**Minimum direct gap as a criterion for choosing among crystals of three elements**

For 8 crystals of three elements, the minimum direct gap is not yet known. The crystal that reaches 0.48 eV, within 0.10 eV, is located by calculating the candidates successively with LAK in VASP 6.6.1. All structures used here were first relaxed with PBEsol. Known in advance for all candidates is the mean atomic mass, as listed here:

```
candidate         mean atomic mass (u)
ZrHf3Se8 (I-42m)                104.87
Li7SbO6 (R3)                     19.02
Li7BiO6 (R3)                     25.25
Ba3GaN3 (P6_3/m)                 74.82
Al4Bi2O9 (Pbam)                  44.66
Sc2InN3 (P-3m1)                  41.13
HfTiO4 (Pmmn)                    48.39
GaIn2Sb3 (Cc)                   110.77
```

The selection is guided by a trend found earlier for crystals of three elements: those with a higher mean atomic mass tend to have a smaller minimum direct gap.

Starting with HfTiO4, one obtains a minimum direct gap of 2.85 eV. This is too high, so a crystal with a higher mean atomic mass is taken next: ZrHf3Se8, whose mean atomic mass is 104.87 u. It gives 1.23 eV. The value lies above the target. The search therefore turns to GaIn2Sb3, whose mean atomic mass of 110.77 u is higher, and obtains 0.44 eV. Its value lies within the tolerance, and this crystal is accordingly the one that was sought. The search required three runs.